Finding the pressure that gives PbO (Pbcm) a chosen band gap

For PbO (Pbcm), the band gap should reach 1.82 eV, within 0.01 eV. The pressure needed is found with LDA in SIESTA 5.4.2. The structures were relaxed beforehand with r2SCAN+rVV10. Calculations are available only at 0, 1, 2, 3 and 4 GPa.

A first run at 0 GPa yields 1.94 eV. At the first setting, which lies at one end of those available, the value is too high. It follows that the next candidate is 1 GPa. This run gives 1.87 eV. A linear estimate from the last two runs puts the target near 1.7 GPa. The closest available setting is 2 GPa, which gives 1.82 eV. The result is within the tolerance, and no further run is needed.

The complete set of runs, in chronological order, is given in the table.

| pressure (GPa) | band gap (eV) |
|---|---|
| 0 | 1.94 |
| 1 | 1.87 |
| 2 | 1.82 |